I wanted to find the strain along [001] under uniaxial stress at which the uniaxial stress of NaMnFeO4 (Imma) reaches 1.3 GPa, within 0.1 GPa, using PET-OMat-S calculations in UPET 0.3.1. In this setup, runs are possible only at -1.5, -0.75, +0.75 and +1.5 %.

The first run, at +0.75 %, gave 0.6 GPa.

So far the result is too low. It is known that more stretching needs more tensile stress. On that basis I continued with +1.5 %, which gave 1.3 GPa. The result lies within the tolerance of the target, so no further runs are needed.